This search looks for the pressure that gives RbCl (rock salt) a band gap of 7.91 eV, within 0.01 eV. All runs use G0W0@LDA in ABINIT. Structures come from an earlier relaxation with PBEsol. The choice is limited to 0, 0.5, 1 and 2 GPa. Runs at other settings are not possible.

First setting 0 GPa. The value comes out as 7.83 eV. An extreme setting was used for the first run. The value it gave was too low. The search can only move one way from there. 0.5 GPa came next. It gave 7.91 eV. The value is within the tolerance. The target was 7.91 eV. Runs made: two runs.